To find the strain along [11-20] under uniaxial stress for which the transverse strain of Ti3Ga (P6_3/mmc) equals −0.508 % within 0.050 %, we run a series of PET-MAD-S 1.6+D3(BJ) calculations in UPET 0.3.1. The choice is restricted to the settings -1.5, -0.75, +0.75 and +1.5 %, since runs are possible at these values only.

The first run, at +0.75 %, gives −0.253 %.

It is well established that a crystal that is stretched in one direction usually shrinks across it. With the current value too high, the sensible next choice is +1.5 %, and it yields −0.481 %. This is close enough to the target of −0.508 %, within the tolerance, and the search ends after two runs.